### Identifying a crystal of suitable minimum direct gap among crystals of space group Pm

To find a minimum direct gap of 3.583 eV within 0.100 eV among 12 crystals of space group Pm, the candidates are calculated one by one with PBE in the unnamed plane-wave code. For each candidate, the mean nearest-neighbour distance is known from earlier calculations and is given below.

| candidate | mean nearest-neighbour distance (Å) |
|---|---|
| ZnAl6SiN8 | 1.846 |
| Mg2ZnCdSe4 | 2.551 |
| Zn3CdO4 | 2.016 |
| Sc2GaBN4 | 1.806 |
| Hg5PbS6 | 2.606 |
| Al4SbAsP2 | 2.437 |
| V3Bi3N8 | 1.942 |
| BaSrTi2O6 | 2.046 |
| Si7Ge | 2.369 |
| ScAlGa2N4 | 1.948 |
| Si2GeN4 | 1.764 |
| Ta2NbPO10 | 1.775 |

Among crystals of space group Pm, a larger mean nearest-neighbour distance mostly goes with a smaller value of minimum direct gap, according to earlier results. The search makes use of this.

For BaSrTi2O6, the first candidate, the calculation gives 2.471 eV. This result is too low, so the next candidate has a smaller mean nearest-neighbour distance: Si2GeN4, with 1.764 Å. It gives 3.600 eV. This is the crystal that was looked for, and the search ends.